I wanted to find the biaxial strain in the (010) plane at which AlGa2As2P (Imm2) has a density of 4.39 g/cm³ (tolerance 0.01 g/cm³), so I ran VASP 6.6.1 with PBEsol at several settings. Of all the settings, only -3, -2, -1 and 0 % are open to me for runs.

At -3 %, the first result was 4.58 g/cm³. The value so far was too high. Since stretching a crystal usually lowers its density, I knew which side to go to, and the next run at -1 % gave 4.45 g/cm³. Following a straight line through the last two results, I expected the target near -0.1 %. So I tried 0 %, the nearest setting, and got 4.39 g/cm³. This is close enough to 4.39 g/cm³, and the search ended with that run.